This search looks for the biaxial strain in the (001) plane that brings the density of KLaZr2O6 (I-42m) to 5.41 g/cm³ within 0.02 g/cm³. All runs use SevenNet-l3i5 in SevenNet. The available settings were limited to -2.4, -1.2, 0, +1.2 and +2.4 %.

A first run is made at +1.2 % and gives 5.21 g/cm³. The value so far is too low. Since stretching a crystal usually lowers its density, the next setting is -1.2 %, which gives 5.38 g/cm³. The direction was right, the distance not. At -2.4 %, further on, the result is 5.46 g/cm³. Between -2.4 % and -1.2 %, two neighbouring settings, the result passes through 5.41 g/cm³, but neither one lies within the tolerance. The nearest result is 5.38 g/cm³ for -1.2 %. A straight line between them would reach the target at roughly -1.7 %.

In the table below, the runs described so far are listed in the order in which they were carried out.

| strain (%) | density (g/cm³) |
|---|---|
| 1.2 | 5.21 |
| -1.2 | 5.38 |
| -2.4 | 5.46 |